This search aimed to find, among 10 crystals that contain oxygen, one whose maximum instantaneous d-shell moment came within 0.1 μB of 3.9 μB. Each candidate was calculated in turn with PBEsol+DMFT using w2dynamics 1.1.5 on the bands of Quantum ESPRESSO 7.5. Before these calculations, the structures had been relaxed using r2SCAN. DMFT describes the paramagnet at 600 K. Values of the maximum lasting d-shell moment for all candidates came from earlier calculations and are shown below.

| candidate | structure | max. lasting moment of a d shell (μB) |
|---|---|---|
| Mg3CuO4 | Pm-3m | 0.91 |
| Hf2FeNiO6 | R3 | 3.85 |
| Ca3V2O7 | I4/mmm | 0.39 |
| Hf3NbO8 | Cmmm | 0.93 |
| TaNbH2O6 | R3 | 0.00 |
| ZnPdO2 | R-3m | 0.08 |
| Sr3Ca3V4O14 | Cmmm | 0.56 |
| Sr2FeO3 | Immm | 3.81 |
| La2MoO2 | I4/mmm | 4.51 |
| Y5Mo2O12 | C2/m | 0.34 |

Among crystals that contain oxygen, earlier results had shown that a larger maximum lasting d-shell moment was mostly accompanied by a larger maximum instantaneous d-shell moment. I used this to choose the next candidate.

The calculation for Hf3NbO8, the first candidate, gave 1.5 μB.

As the result lay below the target, Hf2FeNiO6 was taken next for its larger maximum lasting d-shell moment of 3.85 μB, and it gave 3.9 μB.

This crystal therefore matched the target of 3.9 μB, and the search was complete after two runs.